Pressure needed for a given lattice parameter b in WMo2N3 (Cmc2_1)

At what pressure is the lattice parameter b of WMo2N3 (Cmc2_1) equal to 14.57 Å, within 0.01 Å? PET-MAD-S 1.6 calculations in UPET give the answer. Runs are possible only at the following settings: 0, 2.5, 5, 7.5 and 10 GPa.

First run: 5 GPa, result 14.65 Å.

The value so far is too high. Since pressure usually shortens the lattice parameters, the next setting is 10 GPa. It gives 14.57 Å.

At 10 GPa the result is 14.57 Å, which meets the target of 14.57 Å after two runs.